### Looking through crystals that contain tin for the maximum zone-centre phonon frequency without LO shift we are after

Here is the question. Which of these 17 crystals that contain tin has a maximum zone-centre phonon frequency without LO shift of 666.6 cm⁻¹, within 30.0 cm⁻¹? We calculate the maximum zone-centre phonon frequency without LO shift one candidate at a time, with MACE-MPA-0 in MACE. We start from what earlier calculations give us. That is the volume per atom of every candidate, listed below.

| candidate | volume per atom (Å³) |
|---|---|
| CaGeSnPb5O2 (Amm2) | 25.404 |
| HfSnO4 (I4_1md) | 12.717 |
| Zr2SnPb3O9 (Cmmm) | 14.640 |
| Ge2SnC3 (P3m1) | 13.985 |
| CuAuSn2 (Imm2) | 21.707 |
| Zr2SnPb3O9 (Pm) | 14.952 |
| Mn3Al3IrSn (P-6m2) | 14.502 |
| Ag2PdSn (F-43m) | 18.258 |
| WSnO5 (Amm2) | 14.492 |
| Si2GeSnO8 (Cmm2) | 9.521 |
| Si3SnO8 (Pmmm) | 9.227 |
| ScGe4Sn3 (Pm-3m) | 23.672 |
| NiCu2Sn (Pm) | 13.837 |
| Si9Sn (R3m) | 21.837 |
| Zn6SnO7 (Imm2) | 13.272 |
| Cd2CuSnO4 (Pmm2) | 15.287 |
| In2Au2SnSb (P-4m2) | 25.827 |

We can lean on earlier results for crystals that contain tin. In those, the maximum zone-centre phonon frequency without LO shift is mostly lower where the volume per atom is larger. So we pick candidates with that in mind. We calculate Ge2SnC3 first and get 868.0 cm⁻¹. Too high. We move to Ag2PdSn, whose volume per atom is larger at 18.258 Å³. That gives 134.4 cm⁻¹. Draw a straight line through the last two results. It puts the target at a volume per atom of about 15.158 Å³. Of the crystals left, Cd2CuSnO4 comes nearest, at 15.287 Å³. It gives 449.0 cm⁻¹. The result is too low, so the next volume per atom should be smaller. WSnO5 has 14.492 Å³. It gives 838.1 cm⁻¹. Above target. We go to Zr2SnPb3O9 (Pm), with its larger volume per atom of 14.952 Å³, and get 686.9 cm⁻¹. That is close enough to the target. This crystal is the one, and it took five runs to find.